At which thickness of a hydrogen-capped film with (110) faces does the minimum direct gap of SnC (zinc blende) come to 2.446 eV? The answer is found by calculations with PBEsol in VASP. A deviation of up to 0.080 eV is accepted. Runs are possible only at the following settings: 3.6, 5.3, 7.1 and 8.9 Å.

Run one uses 8.9 Å. It yields 1.807 eV.

The first run used the setting at one end of the range, and its value is too low. Only settings on one side of it remain. The next run uses 5.3 Å. It gives 2.484 eV. This meets the tolerance. The workflow ends the search.